Among 15 crystals that contain aluminium, we seek a crystal whose minimum direct gap equals 0.755 eV to within 0.100 eV. Candidates are calculated one after the other with LDA, using Quantum ESPRESSO. Earlier calculations provide the volume per atom for all candidates. These values are collected below.

```
candidate      structure  volume per atom (Å³)
Al2InN3             P3m1                 11.77
CaLaAlO4            I4mm                 11.63
Sr2NbAlO6         P4/mmm                 11.64
InAlN2             P-6m2                 12.24
AlGaSbP             P3m1                 23.61
ScAlInN3            P3m1                 10.42
Sc2AlInN4           R-3m                 10.52
Al2CdS4              I-4                 21.29
AlIn3N4               Cm                 13.70
Al2InSb2As          P3m1                 28.01
NaAlGe      half-Heusler                 20.16
Al4SbAs2P            R3m                 23.18
Al3InP4              R3m                 21.13
Al2GaP3             P3m1                 19.90
BaZrAl2O6         P4/mmm                 10.18
```

Within crystals that contain aluminium, those with a larger volume per atom have in earlier results mostly shown a smaller minimum direct gap. The next candidate is chosen with this in mind. The first calculation, for InAlN2, yields a minimum direct gap of 1.560 eV. The value lies above the target. Choosing a larger volume per atom, the next candidate is Al2GaP3 at 19.90 Å³, giving 2.027 eV. Contrary to expectation, the calculation for Al2GaP3 moves the result away from the target. The volume per atom is therefore not decisive by itself. The search is continued. Since the value is too high, the search moves to a larger volume per atom and takes Al2InSb2As (28.01 Å³), which yields 0.245 eV. A straight line through the two latest results reaches the target at a volume per atom near 25.69 Å³. With 23.61 Å³, AlGaSbP is the nearest remaining candidate and gives 0.263 eV. This is too low, so a crystal with a smaller volume per atom is taken next: Al3InP4, with a volume per atom of 21.13 Å³. It gives 1.937 eV. A straight line through the last two results places the target at a volume per atom of about 22.88 Å³. Of the remaining candidates, Al4SbAs2P comes nearest (23.18 Å³), and it gives 0.696 eV. Since this crystal matches the target of 0.755 eV, the search concludes with it.